Which of 9 sheets that contain silicon has an ionisation energy of 5.4 eV, within 0.1 eV? Candidates are calculated one by one with PBE+D3(BJ) in GPAW. Mean nearest-neighbour distance of the candidates, from earlier calculations:

```
candidate           form  mean nearest-neighbour distance (Å)
SiGeP2          2 layers                                2.306
SiP2        single layer                                2.258
Nb4SiTe4    single layer                                2.680
SiGe5P6     single layer                                2.334
Cr2SiGeTe6  single layer                                2.555
Si2CO2          2 layers                                1.726
SiSn3S8     single layer                                2.443
SiGe2P3         2 layers                                2.319
CrSiTe3         2 layers                                2.520
```

Earlier results on sheets that contain silicon show a trend: where mean nearest-neighbour distance is larger, ionisation energy is mostly lower. Candidates are chosen with this in mind.

Si2CO2 is run first and gives 7.2 eV.

The result is above target, so SiGeP2, with a larger mean nearest-neighbour distance of 2.306 Å, is next. It gives 5.1 eV.

Linear estimate: mean nearest-neighbour distance near 2.223 Å. SiP2, at 2.258 Å, is nearest among those left and gives 5.4 eV.

Target met. This crystal ends the search after three runs.